Our task is to find the share of Li replaced by Na for which the band gap of LiCuCl2 (P3m1) comes to 2.6 eV, allowing a deviation of 0.1 eV. The calculations are done with PBE+U in VASP 6.6.1. Keep in mind that the search is limited to the settings 0, 33.3, 66.7 and 100 %, because runs can only be carried out at these.

Our first calculation is at 66.7 %. The result is 2.3 eV. That is lower than we want. One run alone does not show which way the setting should change, so a second run follows at 33.3 %, giving 2.4 eV. We are closer but not there yet. Continuing in the same direction to 0 %, we find 2.6 eV. The value is within the tolerance, which completes the search after three runs.

The table below lists every run described above, in the order in which it was made.

| share replaced (%) | band gap (eV) |
|---|---|
| 66.7 | 2.3 |
| 33.3 | 2.4 |
| 0 | 2.6 |